The target is a minimum direct gap of 1.414 eV, within 0.100 eV, among 13 crystals of space group Cm. Each candidate's minimum direct gap is calculated in turn with LDA in SIESTA.

Earlier calculations already give the volume per atom of every candidate. They are listed below.

\begin{tabular}{lr}
\hline
candidate & volume per atom (Å³) \\
\hline
CaMg2CdS4 & 24.40 \\
YAl2GaN4 & 12.21 \\
Al2In4Sb3P3 & 27.46 \\
Ga2In2TeSe3 & 26.98 \\
MgZn3Se2S2 & 21.39 \\
Li3TaNb2O9 & 11.99 \\
W2MoSe3S3 & 18.33 \\
ZrTiO4 & 13.02 \\
Ga3In3Se4S2 & 24.82 \\
MgGe2SnN4 & 13.22 \\
YAl3B2N6 & 10.31 \\
Ga3Se2S & 22.79 \\
Al2GaInN4 & 11.67 \\
\hline
\end{tabular}

Earlier results for crystals of space group Cm point to a rule that holds for most of them: a larger volume per atom goes with a smaller minimum direct gap. The candidates were picked on that basis.

I started with Ga2In2TeSe3. Its minimum direct gap comes out as 0.184 eV. The value is too low, so a smaller volume per atom is needed. W2MoSe3S3, at 18.33 Å³, gives 1.357 eV. This is the crystal in question. The search is finished after two runs.